Searching crystals that contain antimony for a target Young's modulus

Among 12 crystals that contain antimony, the crystal with a Young's modulus of 33 GPa, within 5 GPa, was searched for by calculating candidates individually with SevenNet-l3i5 in SevenNet. For reference, the previously calculated mean nearest-neighbour distance of each candidate is given in the table.

| candidate | mean nearest-neighbour distance (Å) |
|---|---|
| Mg6BiSbAs2 (Aem2) | 2.7402 |
| Ga4SbP3 (Amm2) | 2.4158 |
| Al3SbAs2 (I-4m2) | 2.5418 |
| Li2SbAsO6 (R3) | 1.9290 |
| AlIn4Sb5 (Cm) | 2.7980 |
| VFeSb (half-Heusler) | 2.5060 |
| BaNa4SrCd2Sb4 (Pm) | 3.1305 |
| AlCuSb4O12 (P2/m) | 2.0200 |
| BaNa2CdSb2 (Pmc2_1) | 3.1545 |
| Al2In3Sb3As2 (Imm2) | 2.6865 |
| B6Sb3AsP2 (P31m) | 2.0670 |
| Al2In4Sb3N3 (Cm) | 2.2488 |

The selection relied on a trend seen in earlier results for crystals that contain antimony, in which a larger mean nearest-neighbour distance usually accompanies a lower Young's modulus. The first candidate, Ga4SbP3, gave a Young's modulus of 85 GPa. To lower the value, a candidate with a larger mean nearest-neighbour distance was selected. AlIn4Sb5, with 2.7980 Å, gave 35 GPa. This crystal thus satisfies the target of 33 GPa and concludes the search.